The aim was to find which of 12 films with (10-10) faces had a surface energy of 2.14 J/m², within 0.09 J/m². The surface energy was calculated for one candidate at a time with PBE in the unnamed plane-wave code. The table below records the mean nearest-neighbour distance of each candidate, taken from earlier calculations.

\begin{tabular}{lrrr}
\hline
candidate & crystal structure & film & mean nearest-neighbour distance (Å) \\
\hline
HfNbAlC(10-10) & P-3m1 & 8.3 Å & 2.33 \\
SnPb2Te2Se(10-10) & P-3m1 & 11.8 Å & 3.02 \\
Ti2O(10-10) & CdI2 type & 12.9 Å & 2.09 \\
Na3LiI4(10-10) & R-3m & 5.2 Å & 2.96 \\
AlN(10-10) & wurtzite & 10.8 Å & 1.85 \\
LiMgP(10-10) & P-62m & 11.3 Å & 2.53 \\
PdPtSi(10-10) & P-62m & 5.6 Å & 2.41 \\
MgCdO2(10-10) & R-3m & 3.6 Å & 2.09 \\
Li2Ga4PtRh(10-10) & R-3m & 3.8 Å & 2.54 \\
HfAl2(10-10) & P6\_3/mmc & 9.1 Å & 2.73 \\
NiAu(10-10) & R-3m & 6.5 Å & 2.56 \\
Sc2VN3(10-10) & P-3m1 & 13.3 Å & 2.08 \\
\hline
\end{tabular}

For films with (10-10) faces, earlier results indicated that the surface energy was mostly lower when the mean nearest-neighbour distance was larger. Candidates were picked on that basis. First, LiMgP(10-10) was calculated. Its surface energy came out as 0.86 J/m². Since the value fell short of the target, AlN(10-10) was chosen for its smaller mean nearest-neighbour distance of 1.85 Å. Its result was 2.13 J/m². With this result inside the tolerance, the crystal was identified and no further candidates were examined. The search used two runs.